### A target minimum direct gap among crystals that contain tin

Which of 14 crystals that contain tin has a minimum direct gap of 2.15 eV, within 0.09 eV, is settled here by calculating the candidates one after another with PBE in GPAW. The table below lists the mean nearest-neighbour distance of each candidate, taken from earlier calculations.

```
candidate             structure  mean nearest-neighbour distance (Å)
ZrSnO3         cubic perovskite                               2.2538
ZrSnPb2O6                  I4/m                               2.2005
Na2MoSnO6                   R-3                               2.0280
Mg2Zn3SnSe3S3              P31m                               2.4756
HfSnS4                     Imma                               2.5690
Si14GeSn                   Amm2                               2.3819
HfSnO4                     P2/c                               2.0692
ZnAg2SnS4                 I-42m                               2.4355
Si2GeSnO8                  Immm                               1.8467
GeSnTeSe                   P4mm                               2.8010
Ge2SnN4                  P2_1/m                               1.8873
Si3Sn                    Pmn2_1                               2.4197
TiSn3S8                    R-3m                               2.5250
MgAg2SnS4                   I-4                               2.4776
```

As earlier results for crystals that contain tin show, those with a larger mean nearest-neighbour distance tend to have a smaller minimum direct gap, which serves as a guide in choosing candidates.

With ZnAg2SnS4 as the first candidate, the result is 0.19 eV. Too low a result points to a smaller mean nearest-neighbour distance, and Ge2SnN4, at 1.8873 Å, is calculated next, yielding 0.91 eV. Next comes Si2GeSnO8, chosen for its smaller mean nearest-neighbour distance of 1.8467 Å because the last result was too low, and it yields 2.13 eV. The tolerance is satisfied, which identifies this crystal as the one the search was looking for.